We sought the strain along [010] under uniaxial stress at which the volume per atom of TiSi2 (Fddd) reaches 13.63 Å³, within 0.02 Å³, using LDA calculations in CP2K. Runs can be carried out only at -1.5, -0.75, 0, +0.75 and +1.5 %, with no intermediate settings.

A first calculation at 0 % gives a value of 13.54 Å³.

So far the value is too low. It is known that stretching a crystal usually gives it more volume, and the search therefore continues with +0.75 %, for which we obtain 13.62 Å³. The value is within the tolerance, which ends the search.